Setting the volume per atom of MoSi2 (I4/mmm) by means of biaxial strain in the plane normal to [001]

The volume per atom of MoSi2 (I4/mmm) depends on the biaxial strain in the plane normal to [001]. The aim is a value of 13.69 Å³, within 0.04 Å³. The runs use PBE in the unnamed code. Calculations are available only at -3.56, -2.29, 0, +0.84, +2.59 and +3.64 %.

The search starts at -3.56 %. The result is 12.82 Å³.
A result that is too low calls for a change of setting. The change is chosen because stretching a crystal usually gives it more volume. +0.84 % is taken next. It yields 13.77 Å³.
Between -3.56 % and +0.84 % the value passes the target. The next run is placed at 0 %. It gives 13.58 Å³.
No setting meets the tolerance. The target of 13.69 Å³ falls between the results for 0 % and +0.84 %. These two settings are neighbours. +0.84 % comes closest, at 13.77 Å³. Linear interpolation puts the target at about +0.49 %.